**A search over crystals that contain lead for a set band gap**

The task is to find, among 11 crystals that contain lead, a crystal whose band gap is 3.4 eV. A deviation of 0.1 eV is allowed. The calculations use PBEsol in ABINIT, one crystal after another.

The table lists the volume per atom for each candidate. These values come from earlier calculations.

```
candidate           volume per atom (Å³)
PbTiO3 (Amm2)                      12.31
Ba2HfPbO6 (P4/mmm)                 14.96
SnPbSe2 (Pmm2)                     27.48
K2PbClF6 (Fm-3m)                   21.16
BaTiPbO4 (I4mm)                    14.53
ZrAl2PbO6 (P4/mmm)                 10.11
CaPbF4 (R-3m)                      15.19
BaZrHfPbO6 (Pmmm)                  14.24
HfSnPb2O6 (P4/mmm)                 13.72
Pb2TeS (Pmm2)                      30.52
SnPbTe2 (Pmm2)                     32.32
```

To choose, we look at earlier results for crystals that contain lead. There, a smaller band gap mostly goes with a larger volume per atom.

1. The first candidate is Pb2TeS. Its band gap comes out as 0.3 eV.
2. The result lies below the target. So we turn to BaZrHfPbO6, which has a smaller volume per atom of 14.24 Å³. Its value is 3.4 eV.

The search ends here, since this crystal is the one we looked for.